To find the pressure at which the minimum direct gap of SrO (rock salt) comes to 5.008 eV (within 0.009 eV), I ran G0W0@PBE calculations in VASP 6.6.1. For the structures themselves, a prior relaxation with PBEsol was used. Settings other than 0, 3, 6 and 12 GPa could not be run, so only those values are covered.

I began at 12 GPa and got 4.873 eV. With the first run at the end of the range already too low, the search could only move one way. Running 6 GPa gave 4.963 eV. Linearly, the last two runs point to about 3.0 GPa. I used 3 GPa, the nearest setting, and got 5.004 eV. That is within tolerance of the target, so the search stops here.